**Search for the share of Ge replaced by Si that gives HfRhGe (P-62m) a target volume per atom**

Target: a volume per atom of 15.58 Å³ for HfRhGe (P-62m), within 0.03 Å³, reached by adjusting the share of Ge replaced by Si. Each run is a PBEsol calculation in Quantum ESPRESSO. Runs are restricted to the settings 0, 33.3, 66.7 and 100 %.

First, 100 % is tried, giving 15.38 Å³.
An extreme setting was used first and produced a result below the target. Only one side of the range is left to search. 66.7 % gave 15.59 Å³.
The target of 15.58 Å³ is met within the tolerance. The search is complete after two runs.
Interpolation between runs puts exactly 15.58 Å³ at about 68.3 %.